Selecting from crystals of two elements by band gap

Using rVV10 in Quantum ESPRESSO, candidates from 10 crystals of two elements are calculated one after another until one has a band gap of 4.696 eV, within 0.200 eV.

For each candidate, the mean nearest-neighbour distance from earlier calculations is as follows.

| candidate | structure | mean nearest-neighbour distance (Å) |
|---|---|---|
| ZrO2 | P4_2/nmc | 2.092 |
| PbI2 | R-3m | 3.266 |
| PdSe2 | Pbca | 2.521 |
| Zr3Al | Pm-3n | 2.861 |
| Li3Sb | Fm-3m | 2.847 |
| CdSe | wurtzite | 2.679 |
| SiO2 | rutile | 1.785 |
| SiC | P6_3mc | 1.905 |
| PbSe | NiAs type | 3.120 |
| HfO2 | P4_2/nmc | 2.072 |

Among crystals of two elements, a larger mean nearest-neighbour distance has mostly gone with a smaller band gap in earlier results, and the choice follows this.

For PbI2, the first candidate, the result is 2.021 eV.

Too low. Next comes PdSe2, with a smaller mean nearest-neighbour distance of 2.521 Å, giving 0.000 eV.

This runs against the rule of thumb: PdSe2 lands further from the target. Mean nearest-neighbour distance is not the only factor. To bring the value up, SiO2 follows, whose mean nearest-neighbour distance of 1.785 Å is smaller. Result: 4.865 eV.

The match to 4.696 eV identifies this crystal as the one sought. Three runs were made in all.